**The minimum direct gap of ScAuO2 (P6_3/mmc) as a function of biaxial strain in the (0001) plane**

The aim here is to find the biaxial strain in the (0001) plane that gives ScAuO2 (P6_3/mmc) a minimum direct gap of 3.036 eV, within 0.005 eV. I ran the calculations with HSE06 in VASP. The geometries were relaxed with PBEsol in a separate step before I ran these calculations. The available settings are -1, -0.5, 0, +0.5 and +1 %. No runs are possible between or beyond these values.

The search began at −0.5 %, with a result of 2.964 eV. The value is too low, and one run alone does not show the direction. A second run at −1 % gave 2.936 eV.

A straight line through the last two runs reaches the target at about +0.79 %. The nearest setting available is +1 %, and it gave 3.036 eV. Since this lies within the tolerance, no further runs were needed. The search took three runs in total.